## WMoSeS3 (P3m1): setting the volume per atom by biaxial strain in the (0001) plane

The aim is to find the biaxial strain in the (0001) plane at which the volume per atom of WMoSeS3 (P3m1) reaches 17.332 Å³, to within 0.040 Å³. Calculations with LDA in GPAW 26.7.0 are used for this. The choice of setting is confined to -1.6, -0.8, 0, +0.8 and +1.6 %.

Starting at +1.6 % gives 17.988 Å³. So far the value is too high. It is known that stretching a crystal usually gives it more volume. Accordingly, 0 % is tried next and gives 17.546 Å³.

The straight line through the two most recent runs meets the target at about -0.77 %. At -0.8 %, the nearest setting, the result is 17.325 Å³. The result is close enough to the target, and no further runs are needed.